## Determination of the share of Pt replaced by Au at which Pt (fcc) attains a prescribed Young's modulus

The following question is considered: at which share of Pt replaced by Au is a Young's modulus of 75.9 GPa obtained for Pt (fcc), within 2.0 GPa? It is answered by calculations with PBEsol in Quantum ESPRESSO 7.5. The settings open to calculation are restricted to 0, 25, 50, 75 and 100 %.

The starting point is 25 %, for which 180.1 GPa is found. Because the value is too high and the direction of the required change is not yet known, a second calculation is performed at 50 %. The result is 120.3 GPa. A straight line through the last two runs reaches the target at about 69 %. The nearest available setting is 75 %, which gives 76.4 GPa. The deviation from the target of 75.9 GPa is within the tolerance, so the search stops here, after three runs in all.